Our aim is to find the strain along [11-20] under uniaxial stress at which GeTe (R3m) has a mean nearest-neighbour distance of 2.804 Å, within 0.001 Å. To this end we carry out a series of LDA calculations in CP2K. We should keep in mind that runs are possible only at 0, +0.5, +1 and +1.5 %.

The first run, at 0 %, gives 2.808 Å. A value that is too high at an end of the range tells us which way to go, since settings exist on one side only. The next step is +1 %, and this run gives 2.799 Å. If we draw a straight line through the last two results, it meets the target at roughly +0.44 %. We therefore run at +0.5 %, the closest setting available, and obtain 2.803 Å. The result therefore lies close enough to the target of 2.804 Å, and we stop after three runs.